**The pressure required for a chosen mean nearest-neighbour distance in CdPbTeSe (R3m)**

The problem is to find the pressure at which the mean nearest-neighbour distance of CdPbTeSe (R3m) reaches 2.95 Å, within 0.01 Å. Calculations with r2SCAN in VASP 6.6.1 are used to answer it. The search is restricted to the settings at which runs can be performed, namely 0, 2, 4 and 8 GPa.

The calculation at 8 GPa, our starting point, gives 2.87 Å. As the value found so far is too low and pressure usually brings the atoms closer together, the search continues with 4 GPa. The result at this setting is 2.92 Å.

From a linear estimate based on the last two runs, the target should be reached at about 1.6 GPa. The run at 2 GPa, the nearest possible setting, gives 2.95 Å. The result is within the tolerance, so the target of 2.95 Å is met and no further runs are needed.